Tuning the volume per atom of Mg4CuAs3 (P-6m2) by pressure

This search concerned the pressure needed for Mg4CuAs3 (P-6m2) to reach a volume per atom of 18.329 Å³, within 0.100 Å³. The volume per atom was calculated with PBEsol, using VASP. The calculations were restricted to the settings 0, 2, 4 and 6 GPa, and no other values were accessible.

The first value obtained, at 0 GPa, was 21.039 Å³. The value so far was too high. Since pressure lowers the volume per atom, the next run used 4 GPa, which gave 18.840 Å³. The result had moved towards the target but fell short, and the next run, at 6 GPa, gave 18.312 Å³. This met the target within the tolerance, which concluded the search.